Which of 10 crystals that contain tellurium has a shear modulus of 21.8 GPa, within 0.9 GPa? We calculate the shear modulus for one candidate at a time with optB88-vdW in SIESTA 5.4.2.

The table below summarizes what earlier calculations give for the formation energy of each candidate.

| candidate | formation energy (eV/atom) |
|---|---|
| MoTeSe (P-6m2) | -0.426 |
| Y4PTe3 (Pm-3m) | -1.438 |
| Sc4GeTe7 (P-3m1) | -1.081 |
| HgTe (zinc blende) | -0.143 |
| ZnBeTeSe (P3m1) | -0.500 |
| Zn6Te2Se3S (P3m1) | -0.624 |
| HgTe (NiAs type) | -0.086 |
| HgTe (wurtzite) | -0.170 |
| Zn4TeSe3 (R3m) | -0.608 |
| CdTe (wurtzite) | -0.381 |

For crystals that contain tellurium, a higher formation energy has mostly gone along with a lower shear modulus in earlier results. That trend guides which candidate to try.

Starting with HgTe (zinc blende), the calculation gives 11.6 GPa. Too low, so a lower formation energy is called for. The next choice is Zn4TeSe3, at -0.608 eV/atom, and it yields 21.6 GPa. That makes it the crystal the search was after, and it ends after two runs.